The share of As replaced by Sb is sought at which the mean nearest-neighbour distance of GaIn5As6 (Cm) comes to 2.682 Å, to within 0.020 Å. Runs use r2SCAN with VASP 6.6.1. The answer is limited to the computed settings, which are 0, 16.7, 50, 83.3 and 100 %.

At 100 %, the starting point, the result is 2.779 Å. A value above the target at the end of the range leaves only one direction open. The run with 50 % comes next and gives 2.646 Å. Runs at 50 % and 100 % bracket the target. A run at 83.3 % gives 2.734 Å. No available setting meets the target. The neighbouring settings 50 % and 83.3 % bracket 2.682 Å, yet both results fall outside the tolerance. Setting 50 % comes closest with 2.646 Å, and linear interpolation places the target near 64 %.